We search 11 crystals of space group Cm for a shear modulus of 73.81 GPa, within 3.00 GPa. One candidate is calculated at a time, with PET-OMat-S in UPET. Below is the volume per atom for each candidate. These values come from earlier calculations.

| candidate | volume per atom (Å³) |
|---|---|
| Au3SiSn3 | 23.445 |
| MgZn2CdSe3S | 25.043 |
| Si6SnC | 18.766 |
| Si4GePb2C5 | 14.388 |
| YSc4AlN6 | 11.594 |
| Nb3Te5Se | 25.393 |
| Li4SiGeTe6 | 30.834 |
| Be6Te5Se | 21.794 |
| Al5Ru3Mo3 | 14.912 |
| Sn2Pb3Se3S2 | 28.251 |
| Ni3SiSn3 | 16.804 |

For crystals of space group Cm, earlier results link the two properties. Those with a larger volume per atom mostly have a lower shear modulus. The next candidate is chosen on this basis.

The search begins with Sn2Pb3Se3S2, which gives 15.69 GPa. This is too low. So a crystal with a smaller volume per atom is next: Si6SnC, with 18.766 Å³. It gives 52.76 GPa. A straight line through the last two results points to a volume per atom of about 13.380 Å³. So Si4GePb2C5, with 14.388 Å³, is next. This gives 87.78 GPa. A linear estimate from the last two results gives a volume per atom of about 16.134 Å³. The closest remaining candidate is Ni3SiSn3, at 16.804 Å³. The result is 43.09 GPa. By a straight line through the last two points, the target lies at a volume per atom near 15.143 Å³. We pick Al5Ru3Mo3, with 14.912 Å³. It gives 72.16 GPa. This crystal meets the target of 73.81 GPa. The search ends here.